We want to know at what shear strain between [001] and [010] the mean nearest-neighbour distance of GeO2 (Pbcn) comes to 1.8641 Å, give or take 0.0006 Å. To find out, we run LAK in VASP 6.6.1. The settings we are able to run are 0, +1.8, +3.6 and +5.4 %, and no others.

Starting at 0 %, we obtain 1.8763 Å. The first run used the setting at one end of the range, and its result was already too high. That leaves only the settings on one side, so the next run uses +3.6 %, which gives 1.8691 Å. A straight line through the last two runs reaches the target at about +6.1 %. The nearest setting available is +5.4 %, which gives 1.8641 Å. That is close enough to 1.8641 Å, and the search ends after three runs.